# Finding a given shear modulus among crystals of space group Imm2

We look for a shear modulus of 25.8 GPa, within 2.0 GPa, among 13 crystals of space group Imm2. Each candidate gets its own PET-OMAD-S calculation in UPET 0.3.1. We start from earlier calculations of the mean nearest-neighbour distance. The table gives it for every candidate.

| candidate | mean nearest-neighbour distance (Å) |
|---|---|
| Al7GaAs6P2 | 2.4154 |
| SrTiGa2Pt2 | 2.6388 |
| Ga4InP5 | 2.3713 |
| HfTa2Nb2C5 | 2.2245 |
| Sn2Pb6Se7S | 2.9503 |
| ScNb3Re2 | 2.7773 |
| Al2InSb2As | 2.6081 |
| Si2GeSn3 | 2.5616 |
| Al5Sb3As2 | 2.5285 |
| GaIn2As2N | 2.2523 |
| Zr8Te3SeN8 | 2.3181 |
| NbBiAs2I2 | 2.7255 |
| ZnCd4Se2S3 | 2.4694 |

For crystals of space group Imm2, mean nearest-neighbour distance and shear modulus mostly move in opposite directions in earlier results. A larger mean nearest-neighbour distance thus points to a lower shear modulus. This rule is limited to crystals of space group Imm2.

We start with GaIn2As2N, which gives 31.9 GPa. This is too high. The next candidate should have a larger mean nearest-neighbour distance. Zr8Te3SeN8, at 2.3181 Å, gives 68.6 GPa. With Zr8Te3SeN8, the value went the wrong way. The mean nearest-neighbour distance alone does not decide the outcome. We go on. Since the result is too high, the next choice is Si2GeSn3, with a larger mean nearest-neighbour distance of 2.5616 Å. The calculation gives 25.3 GPa. Its result lies within the tolerance of the target value, 25.8 GPa. This crystal is the one sought.